Target: a mean nearest-neighbour distance of 1.8963 Å for AlGa2InO6 (Cm), within 0.0006 Å. Setting varied: strain along [001] under uniaxial stress. Method: MACE-MPA-0 in MACE. Values are available at -2, -1, 0, +1 and +2 %. Other settings have no entries.

At 0 %, the first run gives 1.8996 Å. So far the result is too high. We know that stretching a crystal usually moves its atoms apart. This points to -1 %, which gives 1.8962 Å. The result is within the tolerance, so no further run is needed.